In search of the right strain along [001] under uniaxial stress: the minimum direct gap of InCu7O4 (P2/m)

Calculations with PBE, performed in VASP 6.6.1, are used to locate the strain along [001] under uniaxial stress at which InCu7O4 (P2/m) has a minimum direct gap of 0.761 eV, within 0.009 eV. Within this study, a crystal can be computed at -3, -1.5, 0, +1.5 and +3 % only.

At −3 %, the starting point, the calculation returns 0.824 eV.

Since the first run already used an extreme setting and its result came out too high, there was no choice about the direction of the next step. That step was −1.5 %, with a result of 0.810 eV.

The two latest results, joined by a straight line, suggest about +3.8 %. At +3 %, the closest available value, the calculation gives 0.652 eV.

A straight line through the previous two results meets the target at approximately −0.1 %. Running at the nearest available setting, 0 %, gives 0.756 eV.

This meets the target within the tolerance, and four runs were needed in all.

All runs mentioned in the preceding account appear in the table below, listed in the order in which they were performed.

| strain (%) | minimum direct gap (eV) |
|---|---|
| −3 | 0.824 |
| −1.5 | 0.810 |
| 3 | 0.652 |
| 0 | 0.756 |